The volume per atom of TiSO5 (Pnma) is to be brought to 13.97 Å³, with a tolerance of 0.03 Å³, by varying the biaxial strain in the (100) plane. All values are obtained from PBE calculations in VASP. The settings at which a calculation may be performed are restricted to -1.6, -0.8, 0, +0.8 and +1.6 %.

A first run is made at -1.6 %, and a value of 13.81 Å³ is obtained.

It is known that stretching a crystal usually gives it more volume. With the current value too low, the setting is therefore moved to -0.8 %, and 13.96 Å³ is obtained.

This is within the tolerance, and the search is ended.